## Target formation energy among crystals that contain aluminium

Among 14 crystals that contain aluminium, one with a formation energy of -0.511 eV/atom, within 0.070 eV/atom, is sought. Candidates are calculated one at a time with MS2 in VASP. The table lists the mean nearest-neighbour distance of each candidate, as obtained in earlier calculations.

| candidate | mean nearest-neighbour distance (Å) |
|---|---|
| Y2AlInN4 (I-4m2) | 2.16 |
| MgAl (Imma) | 2.95 |
| TiAl (P4/mmm) | 2.80 |
| ScAl2Ga2N5 (R3m) | 1.93 |
| NbAlO4 (P-4m2) | 1.91 |
| AlInP2 (P-4m2) | 2.42 |
| AlCuIr (half-Heusler) | 2.43 |
| AlCuRu (half-Heusler) | 2.43 |
| InAlN2 (R3m) | 1.95 |
| Y3AlO (Pm-3m) | 2.55 |
| AlAgS2 (I-42d) | 2.33 |
| AlGaO3 (cubic perovskite) | 1.96 |
| Al2AsP (R3m) | 2.39 |
| Al3InSb4 (P-43m) | 2.70 |

Earlier results for crystals that contain aluminium show that a larger mean nearest-neighbour distance mostly goes with a higher formation energy. This guides the choice among the candidates.

Starting with AlAgS2 gives -0.811 eV/atom. To bring the value up, AlCuIr with a larger mean nearest-neighbour distance (2.43 Å) is calculated next: 0.069 eV/atom. A straight line through the last two points calls for a mean nearest-neighbour distance of about 2.36 Å. Al2AsP, whose mean nearest-neighbour distance is 2.39 Å, comes nearest and gives -0.672 eV/atom. The result is too low, so AlInP2 follows, with a larger mean nearest-neighbour distance of 2.42 Å. It yields -0.468 eV/atom. With the result inside the tolerance of the target, this crystal is the one sought. The search took four runs.